## Screening crystals of space group I4/mmm by minimum direct gap

The task was to find, among 8 crystals of space group I4/mmm, one whose minimum direct gap was 2.0 eV within 0.1 eV. Candidates were calculated one at a time with AM05 in Quantum ESPRESSO 7.5. The mean nearest-neighbour distance of each candidate was known from earlier calculations:

```
candidate  mean nearest-neighbour distance (Å)
Sc2SeO2                                 2.2717
Bi2SeO2                                 2.5070
SrCu2S2                                 2.5103
CaC2                                    1.6934
CaCu2S2                                 2.4886
BaCu2S2                                 2.5344
La2MgO4                                 2.1247
Y2MgO4                                  2.0251
```

In earlier results for crystals of space group I4/mmm, the minimum direct gap was mostly smaller when the mean nearest-neighbour distance was larger. The candidates were chosen with this in mind.

We started with Bi2SeO2, which gave 1.4 eV. Too low: the next choice was Sc2SeO2, whose mean nearest-neighbour distance was smaller at 2.2717 Å. The result was 2.0 eV. This crystal was the one sought, which ended the search.